The shear strain between [110] and [001] that gives Si3Ge (P-4m2) a chosen band gap

At which shear strain between [110] and [001] does the band gap of Si3Ge (P-4m2) reach 0.782 eV? A deviation of 0.010 eV is allowed. The runs use LAK in VASP. The settings at which a calculation may be performed are restricted to 0, +1.5, +3 and +4.5 %.

At 0 %, the first run yields 0.947 eV.

An end setting was tried first, and the value was too high. The remaining settings all lie on one side of it. Next comes +1.5 %, which gives 0.889 eV.

Draw a straight line through the last two results. It meets the target near +4.3 %. The closest setting is +4.5 %, which gives 0.663 eV.

The last two runs give a straight line. That line hits the target at roughly +2.9 %. So the next run is at +3 %. It yields 0.788 eV.

This is within the tolerance. The search ends here.